To find a longitudinal speed of sound of 6.258 km/s within 0.090 km/s among 13 crystals that contain nickel, candidates are calculated one at a time with PBEsol in the unnamed code. Earlier calculations give the following values of mean nearest-neighbour distance for the candidates.

```
candidate              mean nearest-neighbour distance (Å)
NiCuPd2Sn4 (C2/m)                                   2.5927
Co2NiSn (P4/mmm)                                    2.5896
Ti2NiPtGe2 (P-4m2)                                  2.4636
Al2CoNi (P4/mmm)                                    2.4648
NiSb (NiAs type)                                    2.5638
TiAlNiCu (F-43m)                                    2.5495
InNi4Ge3 (Im-3m)                                    2.5779
TiNi4PbO8 (F-43m)                                   1.9459
NiAgRu2 (P4/mmm)                                    2.5822
LaNiBi (half-Heusler)                               2.8699
Ta4NiPt (I422)                                      2.6081
CoNi2Mo2Si4 (P3m1)                                  2.3273
In2CoNi (P4/mmm)                                    2.6745
```

Among crystals that contain nickel, a larger mean nearest-neighbour distance has mostly gone with a lower longitudinal speed of sound in earlier results. The choice is guided by this.

We start with Al2CoNi, whose longitudinal speed of sound comes out as 6.651 km/s.

Being too high, the result calls for a larger mean nearest-neighbour distance. TiAlNiCu, with 2.5495 Å, gives 6.317 km/s.

The search therefore ends here, with this crystal as the one sought.